The task is to find, among 13 crystals of two elements, a crystal whose minimum direct gap is 1.641 eV to within 0.200 eV. The minimum direct gap is computed with rSCAN in VASP, one crystal after another. We did not relax the structures again, since they had already been relaxed with PBEsol.

As a guide we use the mean atomic mass, known for all candidates and listed below.

```
candidate,mean atomic mass (u)
SnO2 (P4_2/nmc),50
SnO2 (fluorite),50
CsI (CsCl type),130
Sc2O3 (P-3m1),28
SiC (zinc blende),20
Si9Ge5 (R3m),44
YF3 (P-3m1),36
SiO2 (C2),20
MnTe (NiAs type),91
GeO2 (P4_12_12),35
TiO2 (P2_1/c),27
SbO2 (C2/c),51
ZrO2 (P4_2/nmc),41
```

Earlier results for crystals of two elements show that those with a higher mean atomic mass mostly have a smaller minimum direct gap. We use this to decide which candidate to try next.

1. For SiO2, the first crystal we calculate, the minimum direct gap is 6.367 eV.
2. The value exceeds the target. Next is MnTe, with a higher mean atomic mass, namely 91 u. The calculation gives 0.836 eV.
3. As the value falls short of the target, the next candidate is chosen with a lower mean atomic mass. This is SnO2 (P4_2/nmc) (50 u), which yields 1.602 eV.

This is the crystal that meets the target of 1.641 eV, so the search is complete.